# Which biaxial strain in the (10-10) plane puts the density of K2BiSbO6 (R3) where I want it

Goal: a density of 5.17 g/cm³ for K2BiSbO6 (R3), within 0.01 g/cm³, by tuning the biaxial strain in the (10-10) plane. Calculations: MACE-MPA-0 in MACE. For this, I am restricted to runs at -4.5, -3, -1.5 and 0 %.

I started at 0 % and got 4.97 g/cm³.

Result is too low. From physics, stretching a crystal usually lowers its density. Next I ran -1.5 %, and it gave 5.07 g/cm³.

By a straight line through the last two results, the target lies at about -3.0 %. I ran the nearest setting, -3 %, and got 5.17 g/cm³.

That matches 5.17 g/cm³ within tolerance. Done.

I list every run so far below, in the order in which it was made.

| strain (%) | density (g/cm³) |
|---|---|
| 0 | 4.97 |
| -1.5 | 5.07 |
| -3 | 5.17 |